Which strain along [11-20] under uniaxial stress gives W4SeS7 (P3m1) the volume per atom we want?

At which strain along [11-20] under uniaxial stress does the volume per atom of W4SeS7 (P3m1) reach 18.06 Å³, within 0.02 Å³? I answer this with rev-vdW-DF2 calculations in VASP 6.6.1. You can choose among -3, -2, -1 and 0 %, since these are the settings at which runs can be done.

My first run, at 0 %, gives 18.29 Å³. With the value too high, I look at what we know: stretching a crystal usually gives it more volume. This points me to −2 %, and that run gives 18.06 Å³. With 18.06 Å³ at −2 %, I have reached 18.06 Å³ within the tolerance, after two runs.